It was to be determined at which strain along [0001] under uniaxial stress the uniaxial stress of NbMo3S8 (P-6m2) comes to -0.6 GPa within 0.1 GPa. Calculations were performed with SIESTA 5.4.2 at the LDA level. Calculations can be performed only at the following settings: -1.5, -0.75, +0.75 and +1.5 %.

At +1.5 %, a value of 0.9 GPa was obtained in the first run. A value that is too high has been obtained up to this point. Since more stretching needs more tensile stress, the setting -0.75 % is selected next, and the result is -0.6 GPa. The target of -0.6 GPa is thus met within the tolerance, and the search is ended after two runs.